Among 10 crystals that contain tungsten, I searched for one whose minimum direct gap equals 0.992 eV to within 0.040 eV, using PBE calculations in PySCF, one candidate at a time. Prior to these calculations, the crystal structures were relaxed with rev-vdW-DF2.

Each candidate's mean atomic mass is known in advance, as shown in the table below.

```
candidate	structure	mean atomic mass (u)
NbReW2Se8	Pmm2	106.5
WMoSe4	P-3m1	99.3
NbReW2S8	Pmm2	75.3
WMoSe3S	P3m1	91.5
WMoS4	P-3m1	68.0
WMoTe4	P-3m1	131.7
WSe2	R3m	113.9
NbReW2Te8	Pmm2	139.0
WMoTe2Se2	P-6m2	115.5
WMoS4	P-6m2	68.0
```

Among crystals that contain tungsten, a higher mean atomic mass has mostly gone with a smaller minimum direct gap in earlier results, and I chose candidates accordingly. The minimum direct gap of WMoSe4, the first candidate, is 1.263 eV. Since the result exceeds the target, the next candidate has a higher mean atomic mass. I took WMoTe2Se2 (115.5 u) and obtained 0.409 eV. Drawing a straight line through the two most recent results gives a mean atomic mass of roughly 104.4 u. I therefore calculated NbReW2Se8 (106.5 u), the nearest candidate left, and obtained 0.973 eV. This crystal is therefore the one I was looking for.